This section searches 13 crystals that contain sulfur for a formation energy of −1.6347 eV/atom within 0.0600 eV/atom. Each candidate is calculated in turn with r2SCAN+D3(BJ) in the unnamed plane-wave code. Each candidate comes with a known mean atomic mass, collected in the table below.

| candidate | mean atomic mass (u) |
|---|---|
| Sn4TeS7 (P3m1) | 69 |
| ZrSi3S8 (P-3m1) | 36 |
| Hf2TeS3 (P-3m1) | 97 |
| Zr2Sn2SeS7 (P3m1) | 60 |
| TaS2 (R3m) | 82 |
| Zn2SeS (Cm) | 60 |
| Zr4Te5S3 (Cm) | 92 |
| Zr3SiS8 (P-3m1) | 47 |
| Zn6Se5S (P31m) | 68 |
| Ti4Te5S3 (Cm) | 77 |
| Ga8Se5S3 (P3m1) | 66 |
| H8C9S (P2_1/c) | 8 |
| CS2 (R-3c) | 25 |

Among crystals that contain sulfur, a higher mean atomic mass mostly goes with a lower formation energy, according to earlier results. The search uses this to pick the next candidate.

The search starts at H8C9S, whose formation energy is −0.0841 eV/atom.

Since the result is too high, the next candidate has a higher mean atomic mass. We choose TaS2 (82 u) and obtain −1.2801 eV/atom.

The value exceeds the target, so we move to Hf2TeS3, whose mean atomic mass of 97 u is higher. It gives −1.6451 eV/atom.

With this value within the tolerance, the search has found its crystal after three runs.